We look for a crystal among 12 point defects in crystals that contain aluminium whose substitution energy is 9.8 eV, to within 0.1 eV. Each candidate is calculated in turn, using MACE-MPA-0+D3(BJ) in MACE 0.3.16.

Earlier calculations provide one change in volume per atom per candidate. The table lists these values.

| candidate | crystal structure | defect | change in volume (%) |
|---|---|---|---|
| Al2AsP | P3m1 | Zn-doped, cell of 36 atoms | 0.3 |
| Al3NO3 | R-3m | Ge-doped, cell of 28 atoms | 9.3 |
| AlBP2 | P3m1 | Zn-doped, cell of 36 atoms | -0.2 |
| AlN | wurtzite | S-doped, cell of 48 atoms | 3.4 |
| AlGa5AsP5 | Pm | Sn-doped, cell of 24 atoms | 1.7 |
| Al2Ga3As5 | R3m | Cd-doped, cell of 30 atoms | 1.7 |
| Al4TeSeS2 | P3m1 | Si-doped, cell of 32 atoms | 0.1 |
| Al4GaSb2As3 | Imm2 | Pb-doped, cell of 30 atoms | 2.3 |
| TaAlO4 | I4_1md | Sn-doped, cell of 36 atoms | 2.5 |
| Al4AsP3 | Amm2 | Hg-doped, cell of 32 atoms | 1.7 |
| AlGaInN3 | Cm | Cd-doped, cell of 36 atoms | 0.3 |
| AlGa3In2SbAs5 | Cm | Cd-doped, cell of 36 atoms | -0.3 |

The choice of candidates follows a trend seen in earlier results for point defects in crystals that contain aluminium. In these, a larger change in volume per atom usually comes with a higher substitution energy.

The calculation for Cd-doped AlGaInN3 comes first. It yields 1.5 eV. The value is below the target. The next candidate needs a larger change in volume per atom. Ge-doped Al3NO3 has 9.3 % and gives 9.7 eV. The tolerance is met by this crystal. The search took two runs in total.